# Finding the share of Mg replaced by Ca that gives MgHgO2 (R-3m) a target lattice parameter c

For MgHgO2 (R-3m) we ask which share of Mg replaced by Ca gives a lattice parameter c of 18.1443 Å within 0.0300 Å. The answer comes from a series of PBEsol calculations carried out in the unnamed plane-wave code. Keep in mind that runs are possible only at 0, 33.3, 66.7 and 100 %.

The first run, at 0 %, gives 17.9783 Å. The first run used a setting at one end of the range, and its value came out too low. That leaves only settings on one side, so the next run uses 33.3 %, which gives 18.1380 Å. This matches the target of 18.1443 Å within the tolerance, so the search stops after two runs.